# Surface energy across films with (110) faces

There are 12 films with (110) faces to choose from. We want one whose surface energy is 2.05 J/m², to within 0.06 J/m². The surface energy is calculated for each candidate in turn, with VASP at the r2SCAN level.

The mean nearest-neighbour distance of every candidate is already known from earlier calculations. Here they are.

| candidate | crystal structure | film | mean nearest-neighbour distance (Å) |
|---|---|---|---|
| ZnO(110) | rock salt | 15.1 Å | 2.0811 |
| HfSnS4(110) | Imma | 7.8 Å | 2.4372 |
| CdSe(110) | zinc blende | 8.8 Å | 2.6053 |
| LiMgPdSn(110) | F-43m | 9.1 Å | 2.7155 |
| GaSb(110) | zinc blende | 8.8 Å | 2.6432 |
| Cs2Te3(110) | Cmc2_1 | 6.9 Å | 3.1789 |
| Li2GaAu(110) | F-43m | 6.5 Å | 2.5743 |
| MgSiAs2(110) | I-42d | 6.3 Å | 2.3762 |
| CoNiSiGe(110) | Pmm2 | 6.7 Å | 2.3157 |
| Si2N2O(110) | Cmc2_1 | 9.4 Å | 1.6466 |
| MgO(110) | zinc blende | 11.4 Å | 1.9343 |
| Sr2SeS(110) | P4/mmm | 15.5 Å | 3.0388 |

For films with (110) faces, earlier results link mean nearest-neighbour distance and surface energy. As the mean nearest-neighbour distance rises, the surface energy usually falls. The choice follows that link.

For Li2GaAu(110), the first candidate, we get 0.92 J/m². Since the value is too low, we look for a smaller mean nearest-neighbour distance. Si2N2O(110) has 1.6466 Å. It gives 2.05 J/m². The result is close enough to the target. So this crystal is the one we wanted.